At which biaxial strain in the (001) plane does the band gap of Cd4HgS5 (Imm2) come to 1.01 eV, within 0.01 eV? This is answered with r2SCAN+rVV10 in the unnamed code. Values can be obtained at 0, +1, +2 and +3 %, but not in between.

The first run, at 0 %, gives 1.08 eV.

Too high a result at the end of the range leaves only one direction open. The first run gave such a result. The next run therefore uses +2 %. It yields 1.01 eV.

This lies close enough to the target of 1.01 eV. The search stops after two runs.